We ask at which biaxial strain in the (001) plane the volume per atom of CsSn2Cl5 (I4/mcm) reaches 32.57 Å³, within 0.06 Å³, and answer this with PBE calculations in VASP. Runs are available at -1, 0, +1 and +2 % and at no other settings.

Beginning at 0 %, we find 32.93 Å³.

The value so far is too high. Since stretching a crystal usually gives it more volume, the next run moved to -1 %, which gave 32.53 Å³.

That result lies within the tolerance, and no further runs were needed. The search took two runs in total.